For TiSiO4 (P2), which share of Ti replaced by Sn gives a formation energy of -2.2664 eV/atom, within 0.0500 eV/atom? We answer this with calculations in SevenNet, using SevenNet-0+D3(BJ). Runs are possible at 0, 33.3, 66.7 and 100 % and at no other settings.

The search starts at 66.7 %. The result there is -2.3899 eV/atom. The result falls short of the target, but it does not tell us which way to go. A second run at 100 % gives -2.1180 eV/atom. The target of -2.2664 eV/atom lies between the results for 66.7 % and 100 %, which are neighbouring settings, yet neither result falls within the tolerance. The closer of the two is 66.7 %, with -2.3899 eV/atom. A straight line between the two results reaches the target at about 82 %.